Search over pressure for a target mean nearest-neighbour distance in Hf2GeSnO8 (Immm)

The search described below seeks the pressure at which Hf2GeSnO8 (Immm) has a mean nearest-neighbour distance of 1.9645 Å, within 0.0020 Å, with every run done with PBEsol in the unnamed plane-wave code. Runs are available at 0, 2.5, 5, 7.5 and 10 GPa and at no other settings, which means the setting in question can only be one of these.

A first calculation at 0 GPa yields 1.9740 Å. It is known that pressure usually brings the atoms closer together. With the current value too high, this pointed the search toward 2.5 GPa, and the run there gave 1.9658 Å. Since the value is within the tolerance, the search ends at this run, having used two runs in total.